Screening crystals that contain strontium for one particular formation energy

Here are 11 crystals that contain strontium. We want one whose formation energy comes to -2.438 eV/atom, within 0.100 eV/atom. Candidates are calculated one after another with PBE in VASP. Earlier calculations already give the volume per atom of each candidate. The table below lists them.

```
candidate,volume per atom (Å³)
BaSrZr2O6 (Fm-3m),14.84
BaSrSnPbO6 (P3m1),19.23
SrSn2PbO6 (Pmm2),14.15
Cs2Sr2Br3Cl3 (P-4m2),40.71
Sr2TiRuO6 (P4/mmm),12.27
Sr2RuSnO6 (I4/m),13.20
SrCaZrHfO6 (I-4),13.65
SrZr2PbO6 (Amm2),14.82
Sr2TaBiO6 (Pmm2),17.46
SrNbRu2Si2 (P4mm),20.09
Sr4Ni7Sn9 (P-4m2),22.05
```

For crystals that contain strontium, the volume per atom and the formation energy tend to rise together. Earlier results show that a larger volume per atom mostly means a higher formation energy. The search follows that hint.

We start with BaSrSnPbO6. The calculation gives -1.764 eV/atom.

The result is too high. The next pick is SrCaZrHfO6, with a smaller volume per atom of 13.65 Å³. It returns -3.334 eV/atom.

Drawing a straight line through the last two results suggests a volume per atom of about 16.83 Å³. Next is Sr2TaBiO6, which comes nearest with 17.46 Å³. It returns -2.441 eV/atom.

That result is close enough to the target of -2.438 eV/atom. The search ends with this crystal.